### Candidates for a given maximum atomic spin moment among crystals of three elements

It is to be found which of 9 crystals of three elements reaches a maximum atomic spin moment of 4.3 μB to within 0.2 μB. For this, PBE+U calculations in VASP are run on one candidate at a time.

For each candidate, the volume per atom has been determined in earlier calculations. These values are collected in the table below.

| candidate | structure | volume per atom (Å³) |
|---|---|---|
| Ni3As4O14 | P-1 | 12.55 |
| LaVF6 | Cmme | 13.03 |
| VCoF5 | C2/c | 13.27 |
| Tl4CoF7 | I-4m2 | 24.85 |
| Li7Cr5O12 | C2/m | 9.00 |
| EuPt4B | P6/mmm | 16.95 |
| GdGaSn2 | I-42d | 26.02 |
| Mn5HgO8 | F-43m | 12.35 |
| EuInAg5 | Pnma | 21.83 |

In choosing candidates, use is made of earlier results for crystals of three elements, in which a larger maximum atomic spin moment was mostly found where the volume per atom was larger.

A first calculation was made for GdGaSn2, giving 6.9 μB. Since the result was too high, EuPt4B was chosen next for its smaller volume per atom of 16.95 Å³. A value of 6.7 μB was obtained. The last result lies above the target, which points to a crystal with a smaller volume per atom. Mn5HgO8, at 12.35 Å³, produces 4.6 μB. That is too high, so the next candidate should have a smaller volume per atom: Li7Cr5O12, with a volume per atom of 9.00 Å³. It gives 3.0 μB. The search has been concluded without a match. On the basis of the results obtained so far and the rule used to guide the search, the wanted crystal is expected to have a volume per atom between 9.00 Å³ and 12.35 Å³, but none of the untried candidates falls in that range. The closest result, 4.6 μB, was obtained for Mn5HgO8.